The task is to find, among 12 films with (11-20) faces, a crystal with a surface energy of 1.73 J/m² within 0.09 J/m². We use r2SCAN in the unnamed code and treat the candidates one by one.

The following table gives, for every candidate, the mean nearest-neighbour distance known from earlier calculations.

| candidate | crystal structure | film | mean nearest-neighbour distance (Å) |
|---|---|---|---|
| NiBi(11-20) | NiAs type | 4.1 Å | 2.56 |
| NaAlO2(11-20) | R-3m | 7.2 Å | 1.95 |
| Nb4C3(11-20) | R-3m | 4.7 Å | 2.07 |
| TaMoCN(11-20) | P3m1 | 5.9 Å | 2.07 |
| MoSiC2(11-20) | P3m1 | 9.4 Å | 1.89 |
| Zn4CdTeSe4(11-20) | R3m | 4.1 Å | 2.42 |
| AlP(11-20) | wurtzite | 13.5 Å | 2.34 |
| In2CO(11-20) | P3m1 | 3.7 Å | 2.09 |
| CoAgO2(11-20) | R-3m | 5.7 Å | 1.90 |
| CsCd4As3(11-20) | R-3m | 11.2 Å | 2.79 |
| KBiS2(11-20) | R-3m | 8.2 Å | 2.72 |
| TiO2(11-20) | P6_222 | 6.7 Å | 1.81 |

The choice of the next candidate follows a trend seen in earlier results for films with (11-20) faces: a larger mean nearest-neighbour distance mostly comes with a lower surface energy.

The first candidate is Zn4CdTeSe4(11-20), and its surface energy comes out as 0.24 J/m². Too low a value calls for a smaller mean nearest-neighbour distance. With 1.90 Å, CoAgO2(11-20) fits, and its calculation yields 1.64 J/m². This crystal matches the target 1.73 J/m² and ends the search after two runs.